The question is which of 9 crystals of four elements has a maximum zone-centre phonon frequency without LO shift of 778.06 cm⁻¹, within 20.00 cm⁻¹. We calculate the maximum zone-centre phonon frequency without LO shift one candidate at a time, with SevenNet-l3i5 in SevenNet.

Each candidate's mean atomic mass is known in advance. Here they are.

```
candidate    structure  mean atomic mass (u)
Zr2Hf2TiO10       R-3m                    50
YScAl2O6         I-42m                    28
K2TaSbO6        P4/mmm                    48
Bi2SCl2O         P-4m2                    89
AlGa2In2As5        R3m                    77
Ti2CdGeO6           R3                    38
CaPb2TeO6        Fm-3m                    68
KYIrO4            I4mm                    55
LaY2ScO6          P3m1                    46
```

In earlier results for crystals of four elements, the mean atomic mass and the maximum zone-centre phonon frequency without LO shift mostly move in opposite directions: a higher mean atomic mass tends to come with a lower maximum zone-centre phonon frequency without LO shift. This informs which candidate we take.

The first candidate is KYIrO4, and its maximum zone-centre phonon frequency without LO shift comes out as 635.26 cm⁻¹. Too low. The next candidate, Ti2CdGeO6, has a lower mean atomic mass of 38 u and gives 650.83 cm⁻¹. That is too low, so we turn to a crystal with a lower mean atomic mass: YScAl2O6, whose mean atomic mass is 28 u. It gives 767.64 cm⁻¹. With this crystal the target of 778.06 cm⁻¹ is met, and the search ends after three runs.